**Finding the pressure that gives SiGe (zinc blende) a chosen maximum zone-centre phonon frequency without LO shift**

The task here is to find the pressure at which the maximum zone-centre phonon frequency without LO shift of SiGe (zinc blende) comes to 423.31 cm⁻¹, within 1.00 cm⁻¹. We answer it by calculation with r2SCAN in the unnamed plane-wave code. We are restricted to the settings 0, 2, 4 and 6 GPa, since these are the only ones for which calculations can be run.

The search starts at 0 GPa, where the calculation gives 414.69 cm⁻¹. A value that is too low at the very edge of the range leaves only one side to search. Of the settings on that side, 4 GPa comes next. It gives 432.54 cm⁻¹.

The last two runs, joined by a straight line, point to roughly 1.9 GPa. At 2 GPa, the nearest available setting, the result is 423.93 cm⁻¹. With this result inside the tolerance, the search is complete. It took three runs.

All runs discussed so far are collected in the following table, in the order in which they were carried out.

```
pressure (GPa)	max. phonon at Γ, no LO shift (cm⁻¹)
0	414.69
4	432.54
2	423.93
```